The aim is to find the pressure at which Mg (hcp) has a longitudinal speed of sound of 6.097 km/s, within 0.020 km/s. The runs were made with PBEsol in Quantum ESPRESSO 7.5. For this question the available settings are 0, 0.5, 1 and 2 GPa. No other values can be computed.

Starting at 0 GPa, the calculation gives 6.005 km/s. The search began at the edge of the available settings, where the result came out too low. This leaves one direction open, and the run with 1 GPa gives 6.198 km/s.

A straight line through the last two runs reaches the target at about 0.48 GPa. The nearest available setting is 0.5 GPa, which gives 6.105 km/s. Since this falls within the tolerance, the search is complete after three runs.

The table below lists every run described above, in the order in which it was made.

```
pressure (GPa)  longitudinal speed of sound (km/s)
0                                            6.005
1                                            6.198
0.5                                          6.105
```